The question here is at which pressure the volume per atom of Si2Ge3Sn2C (R3m) reaches 21.00 Å³, within 0.05 Å³. We'll answer it with PBEsol calculations in VASP. The runs are limited to 0, 1, 2 and 3 GPa, with nothing in between.

Our first run is at 0 GPa, and it comes out at 21.76 Å³.

The value so far is too high, and we know that pressure lowers the volume per atom. That points us to 2 GPa, which gives 21.15 Å³.

The last step went the right way but not far enough, so we go further, to 3 GPa. That gives 20.88 Å³.

We end up between 2 GPa and 3 GPa, two adjacent settings whose results straddle 21.00 Å³. Neither is close enough. If we pick the nearer, that's 3 GPa at 20.88 Å³, and a straight line between the two results crosses the target at around 2.6 GPa.